The question for SnPbSe2 (R-3m) is at which pressure its mean nearest-neighbour distance reaches 2.93 Å, within 0.01 Å. We answer it with PBEsol calculations in VASP. For this study, runs are limited to 0, 2, 4 and 8 GPa, with nothing in between.

At 2 GPa, the first result is 2.96 Å. So far the result is too high. We know that pressure usually brings the atoms closer together, so that points to 8 GPa as the next setting. It gives 2.88 Å. A linear estimate from the last two points puts the target near 4.2 GPa, so we run the closest setting, 4 GPa, and get 2.93 Å. That is inside the tolerance, so the search stops here after three runs.